Cu (fcc): vary pressure until the linear thermal expansion coefficient at 300 K is 12.8 ×10⁻⁶/K (tolerance 0.1 ×10⁻⁶/K). Calculated with PBEsol using VASP 6.6.1. Runs are available only at 0, 1.5, 3 and 6 GPa.

First run at 0 GPa gives 14.1 ×10⁻⁶/K. Result of the first run is above the target. That run already sat at the limit of the range, so the search can only move one way. 1.5 GPa gives 13.4 ×10⁻⁶/K. From a linear fit to the last two runs, target near 2.8 GPa. Closest setting 3 GPa gives 12.8 ×10⁻⁶/K. This is within the tolerance around the target of 12.8 ×10⁻⁶/K, so the search ends here after three runs.

All runs described above, in the order they were made:

| pressure (GPa) | linear thermal expansion at 300 K (×10⁻⁶/K) |
|---|---|
| 0 | 14.1 |
| 1.5 | 13.4 |
| 3 | 12.8 |